The task is to determine the pressure that brings the density of HfTe2 (CdI2 type) to 7.690 g/cm³, allowing a deviation of 0.030 g/cm³. Each run is an rVV10 calculation in VASP. Consider only 0, 0.5, 1 and 1.5 GPa, since runs at any other setting are not possible here.

At 0 GPa, the calculation yields 7.607 g/cm³.

The current result is too low. It is known that pressure raises the density. The search therefore moves to 0.5 GPa, which gives 7.740 g/cm³. The search ends without a setting that meets the target 7.690 g/cm³. The results for the neighbouring settings 0 GPa and 0.5 GPa bracket it, yet both lie outside the tolerance. Setting 0.5 GPa comes closest, with 7.740 g/cm³. By linear interpolation, the target would be reached at about 0.31 GPa.